This search targets a density of 5.30 g/cm³, within 0.01 g/cm³, for Si3Ge3N8 (R-3m). The variable is the strain along [1-100] under uniaxial stress, and PBEsol calculations in VASP supply each value. Only the settings 0, +1.2, +2.4 and +3.6 % enter the calculations, so the answer must come from among them.

Starting at 0 %, we find 5.39 g/cm³. The value so far is too high. Since stretching a crystal usually lowers its density, the search moves to +1.2 %, which gives 5.35 g/cm³. A linear estimate places the target at about +2.7 %. Taking the nearest available setting, +2.4 %, we obtain 5.30 g/cm³. With this result inside the tolerance, the search concludes.